To find the pressure that gives Li2TaSbO6 (R3) a lattice parameter a of 5.0379 Å (within 0.0070 Å), we ran a series of PBE calculations in Quantum ESPRESSO 7.5. Keep in mind that the calculations are available at 0, 3, 6, 9 and 12 GPa and at no other settings.

The first run, at 0 GPa, gives 5.1892 Å. The current value is too high, and pressure usually shortens the lattice parameters. This points to 3 GPa as the next setting. The run gives 5.1473 Å. A linear estimate from the last two runs puts the target near 10.8 GPa. We run at 12 GPa, the closest available setting, and get 5.0395 Å. This falls inside the tolerance, so no further runs are needed. In total the search took three runs.